This section shows how to search a set of 9 crystals of space group R3m that contain sulfur for a minimum direct gap of 2.8 eV, within 0.1 eV. The minimum direct gap of each candidate is calculated in turn with r2SCAN+D3(BJ) in GPAW. It should be mentioned that the crystal structures were taken from an earlier relaxation with PBE+D3(BJ). For every candidate the mean atomic mass is already known, as listed in the following table.

```json
[
  {"candidate": "Sb2Te2S", "mean atomic mass (u)": 106},
  {"candidate": "CdSnS2", "mean atomic mass (u)": 74},
  {"candidate": "Bi2TeSeS", "mean atomic mass (u)": 131},
  {"candidate": "InS", "mean atomic mass (u)": 73},
  {"candidate": "BiSbS3", "mean atomic mass (u)": 85},
  {"candidate": "HgPbS2", "mean atomic mass (u)": 118},
  {"candidate": "InSbTe2S", "mean atomic mass (u)": 105},
  {"candidate": "Al2SeS", "mean atomic mass (u)": 41},
  {"candidate": "GaS", "mean atomic mass (u)": 51}
]
```

Earlier results for crystals of space group R3m that contain sulfur show that those with a higher mean atomic mass mostly have a smaller minimum direct gap. We use this trend to guide our choice.

We begin with InSbTe2S. Its minimum direct gap comes out as 1.1 eV. We are below the target, so we look for a lower mean atomic mass. The choice falls on Al2SeS, with 41 u, which gives 2.8 eV. This crystal meets the target within the tolerance, which concludes the search.